Searching crystals that contain niobium for a given band gap

A band gap of 2.2 eV, to within 0.2 eV, is wanted from among 13 crystals that contain niobium. The band gap is worked out in VASP 6.6.1 with DD-RSH-CAM, one crystal at a time. Relaxation of the structures was done first, with HSE06.

Known in advance for every candidate is its mean atomic mass, given here.

<table>
<tr><th>candidate</th><th>structure</th><th>mean atomic mass (u)</th></tr>
<tr><td>NbAlO4</td><td>C2/m</td><td>30.6</td></tr>
<tr><td>NbAg3Te3Se</td><td>R3m</td><td>109.8</td></tr>
<tr><td>NbAg3Te3Se</td><td>Ima2</td><td>109.8</td></tr>
<tr><td>LiNbO3</td><td>P4mm</td><td>29.6</td></tr>
<tr><td>Li3NbO4</td><td>I-43m</td><td>22.2</td></tr>
<tr><td>KNbO3</td><td>P4mm</td><td>36.0</td></tr>
<tr><td>NbAlPb2O6</td><td>Fm-3m</td><td>63.0</td></tr>
<tr><td>NaNbO3</td><td>P4mm</td><td>32.8</td></tr>
<tr><td>BaNbNO2</td><td>P4mm</td><td>55.2</td></tr>
<tr><td>SrNbNO2</td><td>P4mm</td><td>45.3</td></tr>
<tr><td>Ba2NbGaO6</td><td>P4/mmm</td><td>53.3</td></tr>
<tr><td>RbNbO3</td><td>P4mm</td><td>45.3</td></tr>
<tr><td>CaNbNO2</td><td>P4mm</td><td>35.8</td></tr>
</table>

Earlier results suggest a rule for crystals that contain niobium. Those with a higher mean atomic mass mostly show a smaller band gap, and the next candidate is picked accordingly. For LiNbO3, the first candidate, the band gap is 4.7 eV. Since the value is too high, NbAlPb2O6 is chosen for its higher mean atomic mass of 63.0 u. Its result is 4.5 eV. That is too high, so next comes a crystal with a higher mean atomic mass: NbAg3Te3Se (R3m), at 109.8 u. It gives 2.0 eV. That result meets the target of 2.2 eV, and the search stops after three runs.